The aim here is to find the pressure at which Co2NiSi6 (P-3m1) has a lattice parameter a of 3.7775 Å, within 0.0020 Å. The calculations use MACE-MPA-0 in MACE 0.3.16. We only have calculations at 0, 2, 4, 6 and 8 GPa, so those are the settings to choose from.

Starting at 0 GPa, we get 3.8146 Å. The value so far is too high. Since pressure usually shortens the lattice parameters, the next setting to try is 2 GPa, which gives 3.8015 Å.

The last two points, joined by a straight line, hit the target at about 5.7 GPa. At 6 GPa, the nearest setting on offer, the result is 3.7777 Å. That is within the tolerance, so the search stops here.